The 10 crystals of space group P6_3mc that contain nitrogen are searched for a band gap of 4.16 eV, within 0.20 eV, by calculating one candidate at a time with r2SCAN in the unnamed code.

The volume per atom of each candidate is known from earlier calculations:

```
candidate	volume per atom (Å³)
Ga3InN4	12.33
ScAl2N3	11.69
Ga2InN3	12.73
CuCSN	16.96
CuGeSN	20.25
GaAl3N4	10.65
Al2GaN3	10.73
CuSeCN	19.54
CuSiSN	19.51
Y2AlN3	15.60
```

Among crystals of space group P6_3mc that contain nitrogen, those with a larger volume per atom have mostly had a smaller band gap in earlier results, and the choice of candidates follows this.

First candidate: ScAl2N3, giving 3.60 eV.

Since the value is too low, the search moves to a smaller volume per atom: GaAl3N4 (10.65 Å³), giving 4.15 eV.

This crystal meets the target 4.16 eV within the tolerance and ends the search after two runs.